### Determination of the biaxial strain in the (100) plane that yields a prescribed maximum zone-centre phonon frequency without LO shift in SiGe (Pmma)

The biaxial strain in the (100) plane at which the maximum zone-centre phonon frequency without LO shift of SiGe (Pmma) reaches 480.41 cm⁻¹, within 0.70 cm⁻¹, is sought here by calculations with PBE in VASP 6.6.1. The settings considered here are restricted to -3, -2, -1 and 0 %.

An initial run is made at 0 % and results in 465.94 cm⁻¹. The first calculation used the setting at one end of the range and gave a value below the target. The search was accordingly restricted to the remaining side, where -2 % yielded 475.93 cm⁻¹. A linear estimate from the last two runs places the target near -2.9 %. The closest setting available is -3 %, and it yields 480.34 cm⁻¹. The target is thus reached within the tolerance, and the search was completed after three runs.